## Target defect formation energy in gallium vacancies in crystals that contain arsenic: a candidate search

The question is which of 10 gallium vacancies in crystals that contain arsenic has a defect formation energy of 2.294 eV, within 0.080 eV. The defect formation energy is calculated for one candidate at a time with PBEsol in VASP 6.6.1. Values of maximum shift of a host atom known from earlier calculations are listed below for each candidate:

```
candidate,crystal structure,defect,max. shift of a host atom (Å)
AlGaSbAs,P3m1,"Ga vacancy, cell of 35 atoms",0.5
Ga5InAs6,P31m,"Ga vacancy (site 2 of 2), cell of 35 atoms",0.3
Al2Ga2SbAs3,R3m,"Ga vacancy (next to 4 As), cell of 31 atoms",0.2
AlGa4AsP4,Cm,"Ga vacancy (site 3 of 4), cell of 29 atoms",0.2
Ga3AsP2,I-4m2,"Ga vacancy (next to 2 As and 2 P), cell of 29 atoms",0.4
GaInSbAs,Pmm2,"Ga vacancy, cell of 31 atoms",0.5
AlGa2Sb2As,Imm2,"Ga vacancy (next to 2 As and 2 Sb), cell of 29 atoms",0.5
Ga3In2As4P,R3m,"Ga vacancy (site 1 of 3), cell of 29 atoms",0.3
Ga2SbAs,P-4m2,"Ga vacancy, cell of 31 atoms",0.5
AlGa3AsP3,R3m,"Ga vacancy, cell of 31 atoms",0.4
```

Previous results on gallium vacancies in crystals that contain arsenic were used as a guide. For these, a larger maximum shift of a host atom has mostly been accompanied by a lower defect formation energy. The Ga vacancy in AlGa4AsP4 was calculated first and gives 4.371 eV. This is too high, so a crystal with a larger maximum shift of a host atom is taken next: the Ga vacancy in GaInSbAs, with a maximum shift of a host atom of 0.5 Å. It gives 2.244 eV. The search therefore stops here, since this is the crystal that was sought.